The task is to find, among 13 crystals that contain oxygen, a crystal with a band gap of 1.94 eV, within 0.20 eV. Candidates are calculated one after another with WC in PySCF. The calculations use structures that had previously been relaxed with PBEsol.

The table below lists the candidates together with their mean atomic mass, which is already known.

```
candidate                  mean atomic mass (u)
CO2 (P2_13)                               14.67
SrHfO3 (cubic perovskite)                 62.82
TiBiO3 (cubic perovskite)                 60.97
VInO4 (Cmcm)                              38.29
YAlO3 (R-3c)                              32.78
BaTiO3 (P4mm)                             46.64
GeO2 (P4_2/mnm)                           34.88
TiO2 (fluorite)                           26.62
NbInO4 (Cmmm)                             45.29
LaScSi2O7 (C2)                            32.00
YbWSnO6 (P4mm)                            63.51
TiSnO3 (P4mm)                             42.91
Si2GeO6 (C222)                            24.98
```

Earlier results for crystals that contain oxygen show that those with a higher mean atomic mass mostly have a smaller band gap. This guides the choice of the next candidate.

The first candidate is Si2GeO6, and its band gap comes out as 4.83 eV. Since the value lies above the target, BaTiO3 follows, with its higher mean atomic mass of 46.64 u. It yields 1.73 eV. From the last two results, a linear estimate places the target near a mean atomic mass of 45.17 u. NbInO4, with 45.29 u, is the nearest candidate left and gives 1.97 eV. Since this is within the tolerance, this crystal is the one that was looked for.